To locate the pressure that brings the mean nearest-neighbour distance of K2TaNbO6 (Fm-3m) to 2.117 Å (tolerance 0.001 Å), we carried out a series of LDA calculations with Quantum ESPRESSO. Calculations are available only at the following settings: 0, 2.5, 5 and 7.5 GPa.

The search started at 0 GPa with a result of 2.141 Å.

Because pressure usually brings the atoms closer together, a value that is too high indicates on which side the target lies. The next run was therefore made at 5 GPa and yielded 2.125 Å.

The straight line through the last two points meets the target at roughly 7.5 GPa. We therefore ran 7.5 GPa, the nearest available setting, and obtained 2.117 Å.

This lies within the tolerance of the target value, and the search therefore stops here.